**Matching a desired formation energy within crystals that contain aluminium**

From a pool of 11 crystals that contain aluminium, one candidate at a time is calculated with r2SCAN in VASP 6.6.1, with the goal of finding a formation energy of −1.89 eV/atom to within 0.06 eV/atom.

Earlier calculations provide the volume per atom for every candidate, as summarised in the following table.

| candidate | structure | volume per atom (Å³) |
|---|---|---|
| AlIn3PN3 | P3m1 | 16.39 |
| Y3Sc3AlN7 | Cm | 12.51 |
| LiAlGe | P4/nmm | 18.14 |
| Sc2AlGa2N5 | R3m | 10.01 |
| TiTaNbAl5 | P4/mmm | 16.10 |
| AlGaTlP3 | P3m1 | 22.52 |
| Al2GaInP4 | Cm | 21.62 |
| Sr4TaNbAl2O12 | I4/mmm | 12.06 |
| Sc5Al3N8 | C2/m | 10.29 |
| La2TiAlSe6 | Fm-3m | 24.04 |
| Al4AsN3 | Cm | 12.99 |

Among crystals that contain aluminium, previous calculations show that a larger volume per atom generally accompanies a higher formation energy. The selection is informed by this correlation.

The first candidate, Al2GaInP4, gives a formation energy of −0.58 eV/atom. As this exceeds the target, a crystal with a smaller volume per atom is chosen next: TiTaNbAl5, with 16.10 Å³, which gives −0.39 eV/atom. TiTaNbAl5 does not follow the expected trend, as its result lies further from the target. Evidently the volume per atom is not decisive on its own, and further candidates are calculated. With the value too high, a smaller volume per atom is sought, and Sc5Al3N8 (10.29 Å³) is selected. It returns −1.84 eV/atom. As this matches the target within the tolerance, the crystal sought has been found and the search terminates.